This section describes a search for the biaxial strain in the (0001) plane that brings the minimum direct gap of GeBi3SbTe7 (P3m1) to 0.78 eV, within 0.02 eV. All runs use GLLB-SC in GPAW. All calculations were performed on structures that had been relaxed beforehand with r2SCAN+rVV10. The set of admissible settings is restricted to -1.2, 0, +1.2 and +2.4 %.

Starting at 0 %, the value obtained is 0.91 eV. The result lies above the target. To establish which way the value moves, a further run is made at +1.2 %. It yields 0.79 eV. This is sufficiently close to 0.78 eV, and the search concludes at this point.